### Selection among crystals that contain nickel by Debye temperature

Which of 12 crystals that contain nickel has a Debye temperature of 380.42 K, within 9.00 K, is determined by calculating the Debye temperature of one candidate at a time with PBEsol in VASP 6.6.1. Known values of the mean atomic mass are available for all candidates and are given in the following table.

| candidate | structure | mean atomic mass (u) |
|---|---|---|
| NiPt3 | Cu3Au type | 161.0 |
| SrTaNiAs2 | I-4m2 | 95.4 |
| LuNi2Ge2 | I4/mmm | 87.5 |
| MnNiAs2O6 | R3m | 35.9 |
| NiAg2Rh | P4/mmm | 94.3 |
| TbNiSb | half-Heusler | 113.1 |
| ZnNiAs2Te2 | Pmn2_1 | 88.2 |
| Al2NiCu | P-6m2 | 44.1 |
| HfNiSn | half-Heusler | 118.6 |
| NiBiSe | P2_13 | 115.5 |
| TaNiSi4 | R-3m | 58.7 |
| Ni3Sb | Cu3Au type | 74.5 |

Earlier results show that for crystals that contain nickel the Debye temperature is mostly lower when the mean atomic mass is higher. The choice of candidates follows this trend. For the first candidate, SrTaNiAs2, the Debye temperature comes out as 230.83 K. Since the value falls short of the target, the search moves to a lower mean atomic mass and takes MnNiAs2O6 (35.9 u). Its result is 452.74 K. Joining the two latest results by a straight line gives a mean atomic mass of roughly 55.3 u for the target. Among those left, TaNiSi4, with 58.7 u, lies nearest. Its result is 451.55 K. As the result lies above the target, LuNi2Ge2 is chosen next for its higher mean atomic mass of 87.5 u. It yields 300.17 K. A linear estimate from the last two results puts the target near a mean atomic mass of 72.2 u. The nearest remaining candidate is Ni3Sb (74.5 u), which yields 384.06 K. With this result the target of 380.42 K is met within the tolerance, and the search among the crystals ends here.